We look for a crystal with a density of 5.6 g/cm³, give or take 0.2 g/cm³, among 13 crystals of space group I4/mmm that contain nickel. The density is computed for one candidate after another, with PBEsol in VASP 6.6.1. The mean atomic mass of each candidate is known beforehand and is shown below.

| candidate | mean atomic mass (u) |
|---|---|
| LaNi2Ge2 | 80.31 |
| Fe4Ni4Ir | 72.26 |
| LaNi2Sn2 | 98.74 |
| FeNi3 | 57.98 |
| Fe4Ni3Pt | 74.32 |
| LaNi2Si2 | 62.49 |
| MgInNi2 | 64.13 |
| CaNi2P2 | 43.88 |
| MnNi2 | 57.44 |
| SrNi2As2 | 70.97 |
| TaNiGe2 | 96.23 |
| Ni2Pd | 74.60 |
| Co3NiSi8 | 38.35 |

Among crystals of space group I4/mmm that contain nickel, a higher mean atomic mass has mostly gone with a higher density in earlier results. We use that to guide the choice.

1. To start, we calculate Fe4Ni4Ir and get 10.7 g/cm³.
2. Being too high, this points towards a lower mean atomic mass. The candidate Co3NiSi8, with a mean atomic mass of 38.35 u, gives 5.1 g/cm³.
3. From a straight line through the last two results, the target lies at a mean atomic mass of about 41.38 u. The best match left is CaNi2P2, with 43.88 u, and it gives 5.3 g/cm³.
4. The linear estimate from the last two results is a mean atomic mass of about 52.17 u. We take MnNi2, at 57.44 u the nearest one left, and get 9.3 g/cm³.

We are closing this search with no hit. Judging by the results so far and the rule we searched by, the mean atomic mass of the wanted crystal should lie between 43.88 u and 57.44 u. None of the untried candidates has a mean atomic mass in that interval. The closest was CaNi2P2, with 5.3 g/cm³.